Target electron affinity within films that contain tellurium

Task: among 14 films that contain tellurium, find one with an electron affinity of 4.21 eV to within 0.06 eV. Candidates are calculated one after another with PBE in SIESTA 5.4.2.

Each candidate's band gap is known from previous calculations and listed below.

| candidate | crystal structure | film | band gap (eV) |
|---|---|---|---|
| TlAgTe(010) | Pnma | 7.4 Å | 1.00 |
| Cd6TeSe2S3(10-10) | P31m | 6.5 Å | 1.98 |
| InTe(100) | I4/mcm | 8.6 Å | 0.74 |
| Hg2TeSe(11-20) | P3m1 | 9.1 Å | 1.08 |
| Ge2TeS(010) | Cm | 8.1 Å | 0.96 |
| Ge4SnTe4S(11-20) | R3m | 6.3 Å | 0.73 |
| Ge2PbTe3(11-20) | – | 13 Å, Pb at the surface | 0.55 |
| BiSb3Te4Se2(010) | Cm | 6.3 Å | 0.17 |
| Zn3Cd2Te2S3(11-20) | R3m | 4.2 Å | 2.66 |
| Be3CdTe2S2(11-20) | R3m | 3.9 Å | 2.83 |
| MgTe(10-10) | P6_422 | 10.3 Å | 1.86 |
| BaTe(110) | rock salt | 9.8 Å | 2.21 |
| HfGeTe4(110) | Cmc2_1 | 3.8 Å | 1.22 |
| KScTeS(11-20) | R3m | 8.1 Å | 1.57 |

Among films that contain tellurium, a larger band gap mostly goes with a smaller electron affinity in earlier results. We use that to guide the choice.

First candidate: KScTeS(11-20), with an electron affinity of 2.63 eV. That falls short. Trying a smaller band gap with BiSb3Te4Se2(010) (0.17 eV) gives 4.24 eV. So this crystal is the one the search was after. Done after two runs.